Screening crystals that contain silicon for a chosen Debye temperature

The aim was to find, among 13 crystals that contain silicon, one whose Debye temperature is 503 K to within 10 K. I used MACE-MPA-0 in MACE and calculated one candidate at a time. The table below gives the known mean atomic mass of every candidate.

| candidate | structure | mean atomic mass (u) |
|---|---|---|
| PtRu3Si3Ge | Pm | 82 |
| Ir8Si7Ge | R3 | 113 |
| Sc2Ga2SiO8 | C2/m | 30 |
| Hf2SiN4 | Imma | 63 |
| LaTaSi2O8 | I-4m2 | 42 |
| Ti3Ni3Si2Ge | P-62m | 50 |
| Co7PtSiGe7 | Cm | 72 |
| V3Co2NiSi3 | P3m1 | 46 |
| Li2HgSiTeSe3 | P1 | 76 |
| Zr2HfSiO8 | R-3m | 43 |
| ZrWSiC | R3m | 79 |
| SiGeSn2 | P2_1/m | 85 |
| TiPtSi2 | Pmn2_1 | 75 |

For crystals that contain silicon, earlier results indicate that a higher mean atomic mass mostly goes with a smaller value of Debye temperature, and I chose the candidates with this in mind.

My first calculation was for Li2HgSiTeSe3. The result is 178 K. The result lies below the target, so the next candidate was Sc2Ga2SiO8, with a lower mean atomic mass of 30 u. Its result is 605 K. The linear estimate from the last two results is a mean atomic mass of about 41 u. Among the remaining crystals, LaTaSi2O8 with 42 u is nearest, and its result is 503 K. This is the crystal sought, with a value that matches 503 K within the tolerance.